Biaxial strain in the (001) plane as a control on the mean nearest-neighbour distance of MnSi (P2_13)

Our target is a mean nearest-neighbour distance of 2.252 Å for MnSi (P2_13), within 0.001 Å. We vary the biaxial strain in the (001) plane and calculate each setting with PBEsol in the unnamed plane-wave code. The answer has to come from a fixed set of settings, because runs are possible only at -2.25, -1.5, -0.75 and 0 %.

We begin at 0 %, which gives 2.258 Å.

The last value is too high, and stretching a crystal usually moves its atoms apart. So we step to −0.75 %, where the calculation returns 2.252 Å.

We are now within the tolerance, so no further run is needed. The search takes two runs in total.